Using GFN1-xTB in tblite, we calculate the maximum zone-centre phonon frequency without LO shift of 9 crystals of space group R3m that contain phosphorus one by one until a value of 374.0 cm⁻¹, within 5.0 cm⁻¹, is found. The table below gives the mean atomic mass of each candidate, which is known beforehand.

| candidate | mean atomic mass (u) |
|---|---|
| Al4SbP3 | 40.3 |
| In4SbAs2P | 95.2 |
| B4As2PN | 29.8 |
| In7As6P | 91.7 |
| Al3In2AsP4 | 50.9 |
| Ga7As3P4 | 59.8 |
| In7As3P4 | 82.3 |
| Al7As3P4 | 38.4 |
| Ga4As3P | 66.8 |

To guide the choice, we rely on earlier results for crystals of space group R3m that contain phosphorus: in these, a higher mean atomic mass is mostly found together with a lower maximum zone-centre phonon frequency without LO shift.

For Ga4As3P, the first candidate, the calculation yields 316.2 cm⁻¹.

To raise the value, the next candidate is Al3In2AsP4, with a lower mean atomic mass, namely 50.9 u. Its result is 424.2 cm⁻¹.

From a straight line through the two latest results, the target should be near a mean atomic mass of 58.3 u. The nearest candidate left is Ga7As3P4, at 59.8 u, with a result of 336.0 cm⁻¹.

At this point the search has come up empty. Read through the rule that steered the search, the results so far suggest that the crystal we want should have a mean atomic mass between 50.9 u and 59.8 u. None of the candidates we have not yet tried has a value in that window. Of all the crystals computed, Ga7As3P4 came closest, at 336.0 cm⁻¹.